**Tuning the biaxial strain in the (001) plane to reach a chosen volume per atom for Si5Sn (P2_1/m)**

We wanted to find the biaxial strain in the (001) plane at which the volume per atom of Si5Sn (P2_1/m) came to 21.86 Å³, within 0.07 Å³, and answered this with r2SCAN+rVV10 calculations in VASP. The available settings were -2, -1, 0, +1 and +2 %, and no calculations were made between or beyond them.

Starting at 0 %, we found 22.14 Å³.
The result so far was too high. Since stretching a crystal usually gives it more volume, the next run used -1 %, which gave 21.82 Å³.
This was within the tolerance of the target, and the search ended after two runs.
Had we wanted exactly 21.86 Å³, interpolation between the runs suggested a setting of about -0.88 %.